# The density of crystals of space group I4/mmm and the choice of a suitable crystal

Using PBE in GPAW 26.7.0, the density is calculated for one candidate after another, in order to find which of 16 crystals of space group I4/mmm reaches 16.923 g/cm³ within 0.500 g/cm³.

The following table gives the mean atomic mass of all candidates, as known beforehand.

| candidate | mean atomic mass (u) |
|---|---|
| TaNi3 | 89.3 |
| VFe2Sn | 70.3 |
| BaS2 | 67.2 |
| ScCu3 | 58.9 |
| HfAu2 | 190.8 |
| Sc2AlIn5 | 86.4 |
| MoC2 | 40.0 |
| Co2Cu | 60.5 |
| TaAs2 | 110.3 |
| BaNi2As2 | 80.9 |
| La2CoO4 | 57.2 |
| CsO2 | 55.0 |
| Pb3TeSe2 | 151.2 |
| Fe2PdPt | 103.3 |
| TaNb2C3 | 67.1 |
| Ta3NbIr4 | 175.6 |

The choice is guided by earlier results for crystals of space group I4/mmm: where the mean atomic mass is higher, the density is mostly higher as well.

1. Starting with Co2Cu, the calculated density is 8.851 g/cm³.
2. Since the value is too low, a candidate with a higher mean atomic mass is chosen, namely Pb3TeSe2 (151.2 u). The calculation gives 7.904 g/cm³.
3. For Pb3TeSe2, the result moved in the wrong direction, which shows that the mean atomic mass is not the sole guide. The search is continued. Since the value is too low, a candidate with a higher mean atomic mass is chosen, namely HfAu2 (190.8 u). The calculation gives 16.816 g/cm³.

The result matches the target of 16.923 g/cm³ within the tolerance, so this crystal is the one looked for, found after three runs.